The biaxial strain in the (0001) plane that gives CdCl2 (R-3m) a chosen basal-plane lattice thermal conductivity at 300 K

The aim is to find the biaxial strain in the (0001) plane at which the basal-plane lattice thermal conductivity at 300 K of CdCl2 (R-3m) reaches 2.3 W/(m K), within 0.1 W/(m K). Calculations with PBE+D3(BJ) in GPAW answer this. Only the settings -1.2, 0, +1.2 and +2.4 % were available for the runs.

We begin at 0 %. The result is 3.1 W/(m K). The result is above the target. With only one point, the direction is unknown. A run at -1.2 % gives 3.5 W/(m K). By a linear estimate, the target lies at roughly +2.4 %. The run is made at +2.4 %, the nearest available setting. It returns 2.2 W/(m K). The tolerance is met, and the search stops after three runs.

All runs are collected in the following table. They appear in the order in which they were carried out.

| strain (%) | basal-plane lattice thermal conductivity at 300 K (W/(m K)) |
|---|---|
| 0 | 3.1 |
| -1.2 | 3.5 |
| 2.4 | 2.2 |